**Finding a crystal with a chosen bulk modulus among crystals that contain magnesium**

One at a time, candidates from 11 crystals that contain magnesium are calculated with MACE-MPA-0 in MACE 0.3.16, until one shows a bulk modulus of 113.11 GPa within 4.00 GPa. The candidates and their formation energy, as found in earlier calculations, are as follows.

```
candidate    structure  formation energy (eV/atom)
Mg2Zn9SnO12       P31m                     -1.6974
Mg7Zr            Fm-3m                      0.0440
MgGa2SnN4           Pm                     -0.4182
BaMgS2            R-3m                     -1.6159
Mg2PBr            R-3m                     -0.9657
MgZn4S5          I-4m2                     -0.9319
MgNi4S6            R-3                     -0.4235
RbMg4As2P       P4/mmm                     -0.6218
MgO          rock salt                     -2.8338
Mg3Zn2O5          R-3m                     -2.2745
Mg3CdO4          P-4m2                     -2.3300
```

Earlier results for crystals that contain magnesium show that those with a higher formation energy mostly have a lower bulk modulus. This guides the choice of the next candidate. The search starts with Mg3Zn2O5, whose bulk modulus comes out as 159.33 GPa. That is too high, so a crystal with a higher formation energy comes next: BaMgS2, whose formation energy is -1.6159 eV/atom. It gives 52.55 GPa. By a linear estimate from the last two results, the target lies near a formation energy of -1.9894 eV/atom. The closest remaining candidate is Mg2Zn9SnO12 (-1.6974 eV/atom), which gives 112.82 GPa. That matches the target of 113.11 GPa, and the search stops with this crystal.